Problem: find the biaxial strain in the (001) plane for which the mean nearest-neighbour distance of Zr2HfTiO8 (C222) equals 2.041 Å within a tolerance of 0.001 Å. Calculations use SevenNet-0 in SevenNet 0.13.0. Consider only 0, +1.2, +2.4 and +3.6 %, since runs at any other setting are not possible here.

We begin at 0 % and obtain 2.032 Å.
With the value too low, the next setting is chosen on the side indicated by the fact that stretching a crystal usually moves its atoms apart. This is +1.2 %, and the result is 2.036 Å.
A straight line through the last two runs reaches the target at about +2.7 %. The nearest available setting is +2.4 %, which gives 2.041 Å.
This meets the target of 2.041 Å within the tolerance. The search ends after three runs.